Finding a match for a specified density among crystals of space group Pm that contain germanium

To find a crystal among 9 crystals of space group Pm that contain germanium whose density equals 11.323 g/cm³ within 0.300 g/cm³, we calculated the density candidate by candidate using r2SCAN in GPAW 26.7.0.

Each candidate's mean atomic mass was known beforehand and is given in the table below.

```
candidate,mean atomic mass (u)
K2GeSnBr6,75
ZrTi3Si2Ge2,55
SiGe5SnC5,48
ZrTi3Si3Ge,49
Si3Ge11Sn2,70
PdPt3Si3Ge,106
Si7Ge,34
CoNiPt2Ge4,100
Si5Ge3C4,34
```

The choice of candidates was guided by earlier results for crystals of space group Pm that contain germanium, in which a higher mean atomic mass mostly goes together with a higher density. For the first candidate, K2GeSnBr6, we obtain a density of 3.546 g/cm³. This is below the target, so we turned to a crystal with a higher mean atomic mass, namely PdPt3Si3Ge (106 u), which gives 11.422 g/cm³. Its value matches the target of 11.323 g/cm³ within the tolerance, so this is the crystal that was sought.